This search seeks the biaxial strain in the (001) plane for which HfO2 (Pnma) has a static permittivity of 22.6, with a tolerance of 0.3. Each run is a PBEsol calculation performed in the unnamed plane-wave code. Calculations are available only at the following settings: -2.4, -1.2, 0, +1.2 and +2.4 %.

At 0 %, the initial calculation yields 25.8. This is above the target, and a single run does not show in which direction to move. A second run is therefore made at -1.2 %, giving 23.6.

The last step brought the value closer but fell short, so the setting is advanced to -2.4 %. The result is 22.0. The search ends without a setting that satisfies the tolerance. Between the neighbouring settings -2.4 % and -1.2 % the result passes the target of 22.6, but neither is close enough. The best available is -2.4 %, at 22.0. Linear interpolation places the target at about -1.9 %.

The following table summarises all runs in the sequence in which they were performed.

| strain (%) | static relative permittivity |
|---|---|
| 0 | 25.8 |
| -1.2 | 23.6 |
| -2.4 | 22.0 |